# Finding the biaxial strain in the (001) plane that gives a target in-plane stress for ReMo4 (C2/m)

For ReMo4 (C2/m), I searched for the biaxial strain in the (001) plane that gives an in-plane stress of -1.95 GPa within 0.40 GPa, using PET-OMat-S in UPET 0.3.1. Only -1, -0.5, +0.5 and +1 % can be run, and nothing in between.

At +1 % the result is 4.02 GPa. The last value is too high, and more stretching needs more tensile stress. The next setting is therefore +0.5 %, with a result of 2.03 GPa. A straight-line estimate through the last two runs gives about -0.50 %. Running the nearest setting, -0.5 %, yields -2.07 GPa. The target was -1.95 GPa, and this result is within the tolerance, which ends the search.